The volume per atom of Al2CoAg (P4/mmm) as a function of strain along [001] under uniaxial stress

At which strain along [001] under uniaxial stress does Al2CoAg (P4/mmm) have a volume per atom of 13.642 Å³, within 0.005 Å³? Calculations with PBEsol in VASP provide the answer. The calculations can only be run at the following settings: -1, 0, +1 and +2 %.

The search begins at 0 %, where the value is 13.612 Å³. As stretching a crystal usually gives it more volume, and the present value is too low, the search moves towards +2 %. With this setting we obtain 13.677 Å³. A linear estimate based on the last two runs places the target at roughly +0.9 %. At +1 %, the closest setting we can use, the result is 13.640 Å³. Since this lies within the tolerance, no further runs are needed. In total the search took three runs.

All of the runs discussed so far are collected in the following table in the order they were carried out.

```
strain (%)  volume per atom (Å³)
0                         13.612
2                         13.677
1                         13.640
```